For LiBO2 (I-42d), the minimum direct gap depends on the thickness of a film with (110) faces. Using rSCAN in VASP, we search for the thickness of a film with (110) faces that gives 6.409 eV, within 0.020 eV. Before the calculations, each structure was relaxed using PBE. Consider only 4.5, 6, 7.4 and 8.9 Å, since runs at any other setting are not possible here.

At 8.9 Å, the calculation yields 6.519 eV. At the outermost setting the value is too high. The remaining candidates all lie on one side, and the next is 7.4 Å. This run gives 6.453 eV. We proceed further, to 4.5 Å, because the previous step fell short. It gives 6.131 eV. Since the target falls between the values at 4.5 Å and 7.4 Å, we try 6 Å, which lies in between, and obtain 6.397 eV. Result: 6 Å, with 6.397 eV, which is within tolerance of the target 6.409 eV.